Locating a wanted maximum zone-centre phonon frequency without LO shift among crystals that contain barium

We look for the crystal among 11 crystals that contain barium whose maximum zone-centre phonon frequency without LO shift is 417 cm⁻¹, within 20 cm⁻¹, and calculate the maximum zone-centre phonon frequency without LO shift of one candidate at a time with PBEsol in VASP.

The following table gives the known mean atomic mass of all candidates.

\begin{tabular}{lrr}
\hline
candidate & structure & mean atomic mass (u) \\
\hline
BaSr2O3 & P-3m1 & 60 \\
BaO2 & Cmcm & 56 \\
BaCaMgTeO6 & F-43m & 43 \\
BaSrIN & R3m & 91 \\
Ba2AsCl & R-3m & 96 \\
BaSrTi2O6 & Cm & 42 \\
BaAlSi & P-6m2 & 64 \\
BaSrO2 & P4/mmm & 64 \\
BaTi2PbO6 & Pmm2 & 54 \\
BaSiCO & P3m1 & 48 \\
Ba2HfTiO6 & Amm2 & 60 \\
\hline
\end{tabular}

The search draws on a trend among crystals that contain barium: in earlier results, those with a higher mean atomic mass mostly show a lower maximum zone-centre phonon frequency without LO shift.

1. For the first candidate, BaSrO2, the calculation gives 290 cm⁻¹.
2. The value lies below the target, and BaO2, with a lower mean atomic mass of 56 u, comes next. The calculation yields 891 cm⁻¹.
3. That is too high, so the next candidate has a higher mean atomic mass: BaSr2O3, at 60 u. It gives 424 cm⁻¹.

This crystal is the one the search looks for, so the search ends.